We search for the strain along [0001] under uniaxial stress that sets the transverse strain of In3AsPN (P3m1) to -0.241 % within 0.040 %. Each run uses PET-OMat-S in UPET 0.3.1. Calculations are available only at -1.5, -0.75, +0.75 and +1.5 %.

At -0.75 %, the first calculation yields 0.220 %. The current result is too high. It is known that a crystal that is stretched in one direction usually shrinks across it. This points to +0.75 %, which yields -0.234 %. With this result inside the tolerance, the search stops.